### Screening of crystals that contain germanium for minimum direct gap

Which of 12 crystals that contain germanium has a minimum direct gap of 2.825 eV, within 0.100 eV? The minimum direct gap is calculated for one candidate at a time with G0W0@LDA in ABINIT. All structures are those obtained by prior relaxation with PBEsol. Each candidate's mean atomic mass, known in advance, is given below.

```
candidate     structure  mean atomic mass (u)
Si3Ge             P-4m2                 39.22
TiGeO4             Cmmm                 30.75
GeSnO4             Cmmm                 42.56
HfNiGe     half-Heusler                103.27
Si3Ge              P3m1                 39.22
HfGeO4            P-4m2                 52.52
GePbC2            P-4m2                 75.96
HfGeO4             Cmmm                 52.52
SiGeO4             Cmmm                 27.45
ZrGeO4            P-4m2                 37.98
TiGeO3             P4mm                 33.70
SiGe               P3m1                 50.36
```

In earlier results for crystals that contain germanium, those with a higher mean atomic mass mostly showed a smaller minimum direct gap. Candidates are chosen with this in mind.

For SiGeO4, the first candidate, the minimum direct gap comes out as 5.479 eV. Too high, so the search turns to a higher mean atomic mass, choosing GePbC2 (75.96 u), which gives 0.852 eV. Too low, so the search turns to a lower mean atomic mass, choosing GeSnO4 (42.56 u), which gives 2.851 eV. This meets the target of 2.825 eV within the tolerance, so the crystal is the one looked for.